We want to know the share of Se replaced by S for which the lattice parameter b of HfPt2TeSe5 (Cm) comes to 3.6937 Å within 0.0080 Å. Calculations with r2SCAN+D3(BJ), carried out in VASP 6.6.1, will tell us. You are limited to the settings 0, 40, 60, 80 and 100 %, and no runs can be made at values in between.

As a starting point we take 60 %, and the result is 3.6630 Å. The value lies below the target. Since one run does not show the direction, we try 40 % next, which gives 3.6918 Å. This result is within the tolerance, which completes the search.